This memo reports a search among 14 crystals that contain niobium for one with a volume per atom of 21.38 Å³, to within 0.40 Å³. Candidates are calculated one after another with PBE using CP2K.

For guidance, the table gives the already known mean atomic mass of every candidate.

| candidate | mean atomic mass (u) |
|---|---|
| Ta2NbWO8 (P-1) | 63.9 |
| ZrHfNbGeO8 (P222) | 46.9 |
| NbWMo2 (P2/m) | 117.2 |
| Ta5NbC6 (P-6) | 89.1 |
| Nb2GeSn (P3m1) | 94.3 |
| NbAl5 (P6_322) | 38.0 |
| TaNbV2N4 (Pmm2) | 54.0 |
| NbAlN2 (P-3m1) | 37.0 |
| Ta2NbSb (Ama2) | 144.1 |
| NbCo2 (cubic Laves) | 70.3 |
| NbAl2Ni (I-4m2) | 51.4 |
| NbMo (R-3m) | 94.4 |
| ZrHf2NbS8 (P-4m2) | 66.5 |
| TiNbAl3RhRu4 (Amm2) | 72.9 |

Within crystals that contain niobium, the mean atomic mass and the volume per atom have tended to rise together: those with a higher mean atomic mass mostly have a larger volume per atom. This informs the choice. A first calculation for NbAl2Ni returns 14.83 Å³. Too low. Moving to a higher mean atomic mass, the next candidate is Nb2GeSn (94.3 u), which gives 21.17 Å³. Since this crystal fits, the search stops after two runs.